Using the unnamed code with PBE, I searched for the pressure at which the density of Rh2Ge (Pnma) comes to 10.70 g/cm³, within 0.02 g/cm³. Calculations were possible at -2, -1, 0, 3, 7, 15, 30, 50, 75 and 100 GPa, and at no other settings.

Run 1 at 7 GPa comes out at 11.17 g/cm³. Pressure raises the density. Given that the value is too high, 0 GPa is the sensible next setting, and it gives 10.81 g/cm³.

The last two runs, joined by a straight line, hit the target at roughly -2.1 GPa. -2 GPa is the nearest setting I can use, and it gives 10.70 g/cm³. That meets the target of 10.70 g/cm³ within the tolerance. The search is finished.